This brief seeks the share of Nb replaced by V that brings the formation energy of TaNb5N6 (P-62m) to -1.206 eV/atom within 0.006 eV/atom, using r2SCAN in GPAW. The available settings are limited to 0, 20, 60, 80 and 100 %.

Starting at 80 % gives -1.217 eV/atom. The result falls short of the target. To find the direction, a second run is made at 20 %, which gives -1.278 eV/atom. The straight line through the two most recent runs meets the target at about 91 %. At 100 %, the nearest setting, the result is -1.202 eV/atom. That is close enough to -1.206 eV/atom, and the search finishes here.